Target: a formation energy of -0.387 eV/atom, within 0.010 eV/atom, among 11 crystals of space group Imm2 that contain arsenic. Candidates are calculated one at a time with PBEsol in the unnamed plane-wave code. The mean atomic mass of each candidate is already known:

| candidate | mean atomic mass (u) |
|---|---|
| Al5AsP3N | 32 |
| Ni4BiAs3 | 84 |
| AlGa2Sb2As | 81 |
| Al6GaInAs8 | 59 |
| Ga5As4P | 68 |
| Ga5Sb3As2 | 86 |
| In5AsP3N | 76 |
| In3As2P | 88 |
| Al2Ga3Sb4As | 83 |
| Al5Sb3As2 | 65 |
| In5Sb3As2 | 109 |

For crystals of space group Imm2 that contain arsenic, earlier results indicate that mean atomic masses and formation energies mostly rise together. Candidates are chosen accordingly. Starting with Al5AsP3N, the calculation gives -0.568 eV/atom. The value is too low. Al5Sb3As2, with a higher mean atomic mass of 65 u, comes next and gives -0.228 eV/atom. From a straight line through the last two points, the target corresponds to a mean atomic mass of about 50 u. Al6GaInAs8, at 59 u, comes nearest among those left and yields -0.382 eV/atom. This crystal is the one sought. Search complete.